This section searches 8 crystals of space group Imm2 that contain phosphorus for one whose formation energy is −0.6592 eV/atom, within 0.0200 eV/atom. Each candidate is calculated separately with PET-MAD-S 1.6 in UPET. Earlier calculations give the following values of volume per atom for the candidates.

| candidate | volume per atom (Å³) |
|---|---|
| Al3AsP2 | 21.3 |
| Al2SbAs2P | 25.4 |
| Nb2AsP | 16.8 |
| In3As2P | 27.5 |
| Al3P2N | 16.5 |
| In5As4P | 27.9 |
| AlGaInP3 | 22.1 |
| Ga3As2P | 21.9 |

The choice was guided by a trend found in earlier results for crystals of space group Imm2 that contain phosphorus: where the volume per atom is larger, the formation energy is mostly higher as well. The search begins with Al2SbAs2P, which gives −0.1696 eV/atom. This result is too high, so a crystal with a smaller volume per atom is taken next: Nb2AsP, with 16.8 Å³. It gives −0.9437 eV/atom. A straight line through the last two results puts the target at a volume per atom of about 20.0 Å³. Of the remaining candidates, Al3AsP2 comes nearest, with 21.3 Å³, and gives −0.6927 eV/atom. From the last two results, a linear estimate gives a volume per atom of roughly 21.9 Å³. The nearest remaining candidate, Ga3As2P, has 21.9 Å³ and gives −0.4644 eV/atom. Within the set of candidates, the search produced no match. According to the results and the rule governing the search, a volume per atom between 21.3 Å³ and 21.9 Å³ would be required. No untried candidate has a value in this interval. The result closest to it was −0.6927 eV/atom, for Al3AsP2.